We want to find the biaxial strain in the (0001) plane at which ZrPCl (P3m1) has a maximum zone-centre phonon frequency without LO shift of 366 cm⁻¹, give or take 2 cm⁻¹. The runs use PBE+D3(BJ) in VASP. The settings available for a run are -2.4, -1.2, 0, +1.2 and +2.4 %, and nothing in between.

Our first setting is -2.4 %, which gives 372 cm⁻¹. With the first run at the end of the range already too high, every remaining candidate lies on one side. The workflow picks 0 % and obtains 356 cm⁻¹. Going by a straight line through the two latest results, the target should be at roughly -1.5 %. So we take -1.2 %, the nearest available, and obtain 365 cm⁻¹. This is within the tolerance of the target, so the search stops here.